## Dependence of the volume per atom of Ba (bcc) on share of Ba replaced by Cs

Calculations with PBEsol in GPAW 26.7.0 are used to find the share of Ba replaced by Cs at which Ba (bcc) has a volume per atom of 91.734 Å³, within 2.000 Å³. Runs are possible only at the following settings: 0, 25, 50, 75 and 100 %.

The first run, at 0 %, gives 58.683 Å³. 25 % was chosen next and gave 65.330 Å³. It was selected because the first run, made at an extreme setting, gave a value that was too low, which leaves only the settings on one side. As the last step fell short, the search continues in the same direction at 75 %, where 90.917 Å³ is found. The result is close enough to 91.734 Å³, so the search is ended. In total, three runs were made.